**Crystals of space group I4/mmm that contain chlorine: screening for a target band gap**

Target for this search: a band gap of 2.5 eV, within 0.2 eV, among 10 crystals of space group I4/mmm that contain chlorine. The candidates are calculated one by one with r2SCAN in GPAW. The table below lists the volume per atom of the candidates, taken from previous calculations.

```
candidate,volume per atom (Å³)
Cs2BaSnBr2Cl4,40.738
Tl2CdCl4,30.124
Cs2SnBr4Cl2,35.174
Na3ScCl4F2,29.999
K2MgCl4,27.071
Li3ICl2,20.834
Cs2SnPbBr2Cl4,37.061
Bi2Cl5F,35.961
ScAg3Cl4F2,28.226
Cs2SnPbBr4Cl2,38.830
```

The choice is guided by a trend seen in earlier results for crystals of space group I4/mmm that contain chlorine: where the volume per atom is larger, the band gap is mostly smaller. The search began with Cs2SnPbBr2Cl4. Its band gap came out as 1.3 eV. As the value is too low, the search moved to a smaller volume per atom, choosing Tl2CdCl4 (30.124 Å³). The calculation gave 3.4 eV. Drawing a straight line through the previous two results pointed to a volume per atom of about 33.097 Å³. Among those left, Cs2SnBr4Cl2 (35.174 Å³) was closest. Its result was 2.0 eV. After three runs, no crystal meeting the condition has been found. The results and the search rule together place the volume per atom of the wanted crystal between 30.124 Å³ and 35.174 Å³, a range that no remaining candidate occupies. Nearest to the target of 2.5 eV was Cs2SnBr4Cl2, with 2.0 eV.